**Tuning the lattice parameter a of In2AsP (Cm) by share of In replaced by Al**

Target: a lattice parameter a of 22.31 Å for In2AsP (Cm), within 0.08 Å. Setting varied: share of In replaced by Al. Method: PET-OMat-S in UPET. Only the settings 0, 16.7, 66.7, 83.3 and 100 % can be used here, so any value in between has to be judged from these runs.

We start at 16.7 %. This gives 22.05 Å. Since the value is too low and one run says nothing about direction, we add a run at 0 %, which yields 22.33 Å. That result is close enough to the target, and the search ends. For reference, interpolating between the runs puts exactly 22.31 Å at about 1.2 %.